Which of 12 crystals of space group Immm has a volume per atom of 15.199 Å³, within 0.600 Å³? We compute the volume per atom one candidate at a time with PET-MAD-S 1.6 in UPET. Each candidate with its known mean atomic mass:

| candidate | mean atomic mass (u) |
|---|---|
| Ti4VCN4 | 31.0 |
| Sn3TeSe2 | 106.9 |
| Sc5In2N7 | 39.5 |
| Sc6GaN7 | 31.3 |
| Ni2RuSi6 | 43.0 |
| La3Au4Sn4 | 152.7 |
| Sc4AlN5 | 27.7 |
| AgRu3 | 102.8 |
| ZrMo4N5 | 54.5 |
| Sn3Se2S | 91.0 |
| HfNb4N5 | 62.0 |
| Pt2Mo | 162.0 |

Earlier results show that, for crystals of space group Immm, the volume per atom is mostly larger when the mean atomic mass is higher. This guides which candidate comes next.

1. We start with Sn3TeSe2, which gives 29.144 Å³.
2. Since the value is too high, we pick Sc4AlN5 with its lower mean atomic mass (27.7 u) and obtain 10.713 Å³.
3. A straight line through the last two results puts the target at a mean atomic mass of about 47.0 u. Closest among those left is Ni2RuSi6 (43.0 u), which gives 13.586 Å³.
4. The last two results, joined by a straight line, suggest a mean atomic mass of roughly 51.6 u. The remaining candidate nearest to it, ZrMo4N5 at 54.5 u, yields 10.645 Å³.
5. ZrMo4N5 took the value further from the target despite its mean atomic mass, so the rule of thumb has limits here. We continue. Since the value is too low, we pick AgRu3 with its higher mean atomic mass (102.8 u) and obtain 14.870 Å³.

That matches 15.199 Å³ within tolerance, and this crystal is the one looked for, found after five runs.